This brief searches 10 crystals of space group R-3c for one whose density is 7.81 g/cm³, to within 0.10 g/cm³. Each candidate is calculated in turn with PBE+D3(BJ), using CP2K.

Already available for all candidates is the mean atomic mass, shown in the table.

| candidate | mean atomic mass (u) |
|---|---|
| LaAlO3 | 43 |
| In2O3 | 56 |
| Al2O3 | 20 |
| LiBiO3 | 53 |
| TeO3 | 44 |
| LuBO3 | 47 |
| ZnCO3 | 25 |
| CuBiO3 | 64 |
| KBiO3 | 59 |
| CaCO3 | 20 |

Among crystals of space group R-3c, a higher mean atomic mass mostly goes with a higher density, according to earlier results. The search uses this to choose the next candidate. For ZnCO3, the first candidate, the calculated density is 4.32 g/cm³. The value falls short of the target, so the next choice is KBiO3, whose mean atomic mass is higher at 59 u. Its result is 6.40 g/cm³. The result lies below the target. The next candidate therefore has a higher mean atomic mass: CuBiO3, at 64 u, which gives 7.85 g/cm³. This is the crystal that was sought, and no further candidates need to be checked.